Which of 13 crystals of four elements has a minimum direct gap of 3.09 eV, within 0.10 eV? Candidates are calculated one after another with HSE06@PBE, run in GPAW 26.7.0. The geometries used here come from an earlier relaxation with PBEsol.

The candidates, with their known mean atomic mass:

\begin{tabular}{lrr}
\hline
candidate & structure & mean atomic mass (u) \\
\hline
HfSi2SnO8 & Pm & 40.11 \\
MgAg2SiO4 & I-4 & 41.52 \\
CsPbIBr2 & Amm2 & 125.36 \\
Na2SnPbI6 & P4/mmm & 113.33 \\
NbBiH2O6 & R-3 & 39.99 \\
MgTaNbO6 & P-42\_1m & 43.79 \\
ZnCdTeSe & P3m1 & 96.09 \\
Ba2LiReO6 & Fm-3m & 56.38 \\
Na3AgH4O4 & Cm & 20.41 \\
Cs2NaBiF6 & P4/mmm & 61.18 \\
SiGe2PbO8 & Cmmm & 42.38 \\
Be2Cd2TeSe3 & P3m1 & 75.92 \\
Zn4Te2SeS & P3m1 & 78.47 \\
\hline
\end{tabular}

Among crystals of four elements, a higher mean atomic mass has mostly gone with a smaller minimum direct gap in earlier results. The choice is guided by this.

The search starts with SiGe2PbO8, for which a minimum direct gap of 2.50 eV is obtained.

To bring the result up, Na3AgH4O4 is calculated next, with a lower mean atomic mass of 20.41 u. It gives 3.02 eV.

With this, a crystal matching the target of 3.09 eV is identified. The search ends here.